### Selecting crystals of space group R3m that contain phosphorus by minimum optical phonon frequency

Goal: find, among 15 crystals of space group R3m that contain phosphorus, a crystal whose minimum optical phonon frequency is within 3.00 cm⁻¹ of 76.73 cm⁻¹. The minimum optical phonon frequency of each candidate is calculated separately with PET-OMat-S in UPET 0.3.1. The table below lists the bulk modulus of every candidate, taken from earlier calculations.

```
candidate    bulk modulus (GPa)
B4SbAsP2                 129.45
In7As5P2                  50.66
Al2SbP                    59.49
AlGa6P4N3                 92.95
Ga7As3P4                  67.09
InHgPSe                   48.07
Ti2AlPt2P                137.52
In7As6P                   49.41
Al3B2P5                   99.70
AlB4P4N                  154.56
Ga2In5As3P4               56.24
In4SbAsP2                 46.77
In4AsP2N                  61.27
Ga4InSb3P2                50.63
Ga4In3P7                  66.02
```

Among crystals of space group R3m that contain phosphorus, a higher bulk modulus has mostly gone with a higher minimum optical phonon frequency in earlier results, and the search uses this as a guide.

The search begins with Al2SbP, which gives 65.57 cm⁻¹. Since the value is below the target, the next candidate has a higher bulk modulus: Ga7As3P4 at 67.09 GPa, giving 37.87 cm⁻¹. Contrary to the rule of thumb, Ga7As3P4 lies further from the target than the previous candidate. The bulk modulus evidently does not decide the outcome alone, and the search goes on. Since the value is below the target, the next candidate has a higher bulk modulus: Al3B2P5 at 99.70 GPa, giving 76.70 cm⁻¹. This crystal meets the target of 76.73 cm⁻¹, and the search stops here.